At what pressure does SiCO4 (Cmmm) reach a mean nearest-neighbour distance of 1.627 Å, to within 0.001 Å? To find out, we run PBE+D3(BJ) calculations in ABINIT 10.8.3 at several settings. You can choose from 0, 2, 4 and 8 GPa. Other settings cannot be run.

The first run, at 0 GPa, gives 1.620 Å. With the first run at the end of the range already too low, every remaining candidate lies on one side. The workflow picks 2 GPa and obtains 1.624 Å. Drawing a straight line through the last two points puts the target near 3.5 GPa. We run at 4 GPa, the closest setting we can use, and get 1.627 Å. The result falls within the tolerance, which completes the search.